The question is what thickness of a film with (11-20) faces brings the mean nearest-neighbour distance of PdPt (R-3m) to 2.6017 Å, give or take 0.0030 Å. It is settled by PBEsol calculations in VASP 6.6.1. Runs are possible only at 5.5, 6.9, 8.2 and 9.6 Å.

A first run is made at 8.2 Å. It gives 2.6629 Å. That is too high, and one run does not show which way to go. A second run at 9.6 Å gives 2.6687 Å. That moved away from the target, so the search turns back to 6.9 Å. It gives 2.6372 Å. Closer, but not there yet. Going on to 5.5 Å gives 2.6012 Å. That is within the tolerance, so the search ends here.